Our aim was to tune the pressure until the lattice parameter a of Ta (bcc) came within 0.01 Å of 3.27 Å. All runs were done in LAMMPS with ADP. Only the settings 0, 5, 10 and 20 GPa were possible for the runs.

The run at 10 GPa comes out at 3.25 Å. So far the value is too low. We know that pressure usually shortens the lattice parameters, so the next step was 5 GPa, which gave 3.28 Å. This meets the target of 3.27 Å within the tolerance, which ends the search.